The density of TiSe5 (Cmcm) was to be brought to 5.29 g/cm³, within 0.01 g/cm³, by choosing the pressure. Each run used SCAN+rVV10 in VASP. Runs were possible only at 0, 0.5, 1 and 1.5 GPa.

The first run, at 0 GPa, gave 5.07 g/cm³. The last value came out too low. As pressure raises the density, the appropriate side was clear, and 1 GPa produced 5.22 g/cm³. From a straight line through the last two points, the target lay at about 1.47 GPa. A run at the nearest available setting, 1.5 GPa, returned 5.29 g/cm³. The tolerance was met at this point, and the search for 5.29 g/cm³ was complete.